The question for Cr3GaO (Pm-3m) is at which pressure its volume per atom reaches 10.246 Å³, within 0.030 Å³. We are answering it with PBEsol calculations in VASP 6.6.1. Only 0, 5, 10 and 15 GPa are open to us as settings for the runs.

We started at 0 GPa and got 10.838 Å³. So far the result is too high. Since pressure lowers the volume per atom, we moved to 5 GPa next, and that gave 10.627 Å³. Drawing a straight line through the last two results puts the target near 14.0 GPa. We ran the closest available setting, 15 GPa, and got 10.264 Å³. We are now within the tolerance of the target, so no further runs are needed. In total the search took three runs.